For 11 crystals that contain zinc, the question is which one reaches a maximum zone-centre phonon frequency without LO shift of 644.60 cm⁻¹ within 20.00 cm⁻¹. One candidate after another is calculated with MACE-MPA-0, using MACE.

Known from earlier calculations, the bulk modulus of the candidates is as follows.

```json
[
  {"candidate": "MnZn5Te4Se2", "structure": "Cm", "bulk modulus (GPa)": 47.5},
  {"candidate": "Mg2ZnBeTe4", "structure": "R3m", "bulk modulus (GPa)": 45.9},
  {"candidate": "MgZn5O6", "structure": "Cm", "bulk modulus (GPa)": 129.1},
  {"candidate": "Zn6CdO7", "structure": "R3m", "bulk modulus (GPa)": 119.1},
  {"candidate": "Zn3Ag3GeSn", "structure": "Pm", "bulk modulus (GPa)": 55.9},
  {"candidate": "Zn3CdO4", "structure": "P4/mmm", "bulk modulus (GPa)": 153.6},
  {"candidate": "Sc2Zn2AlGaO8", "structure": "Pm", "bulk modulus (GPa)": 162.8},
  {"candidate": "MgZnGa4O8", "structure": "F-43m", "bulk modulus (GPa)": 163.5},
  {"candidate": "V3Zn8Pd", "structure": "P4/mmm", "bulk modulus (GPa)": 122.2},
  {"candidate": "ZnPb3Se2S2", "structure": "Cm", "bulk modulus (GPa)": 17.9},
  {"candidate": "Zn3CuO4", "structure": "Amm2", "bulk modulus (GPa)": 119.1}
]
```

Guided by earlier results for crystals that contain zinc, in which a higher bulk modulus mostly came with a higher maximum zone-centre phonon frequency without LO shift, the search picks its candidates accordingly.

The search starts with MnZn5Te4Se2, whose maximum zone-centre phonon frequency without LO shift is found to be 207.73 cm⁻¹. The value is below the target. Moving to a higher bulk modulus, the search turns to Sc2Zn2AlGaO8 (162.8 GPa), which gives 654.98 cm⁻¹. That crystal meets the target of 644.60 cm⁻¹, and the search stops here.